This brief seeks the biaxial strain in the (010) plane that brings the band gap of WMo3S8 (Pmm2) to 0.844 eV within 0.010 eV, using PBE+D3(BJ) in VASP. The choice of setting is confined to -2.4, -1.2, 0, +1.2 and +2.4 %.

The search starts at 0 %, which gives 0.777 eV. As the value is too low and the direction is not yet known, the next run is at +1.2 %. It yields 0.751 eV. A linear estimate from the last two runs puts the target near -3.1 %. The closest setting available, -2.4 %, gives 0.847 eV. That is close enough to 0.844 eV, and the search finishes here.